This search fixes the biaxial strain in the (001) plane for which Al3InN4 (Pm) reaches a band gap of 2.86 eV, give or take 0.02 eV. Calculations: HSE06@PBE, GPAW 26.7.0. We take structures that were relaxed beforehand with PBE, not with the method of these calculations. The setup allows runs at 0, +1.5, +3 and +4.5 % and at no other settings.

We begin with 0 %, which yields 3.18 eV. The value from the first run, at an end of the range, is too high. The search therefore continues on the remaining side with +3 %, and the result is 3.00 eV. From the last two runs a straight line gives roughly +5.3 %. We take +4.5 % as the nearest setting. Result: 2.87 eV. This is within the tolerance, so the search stops here.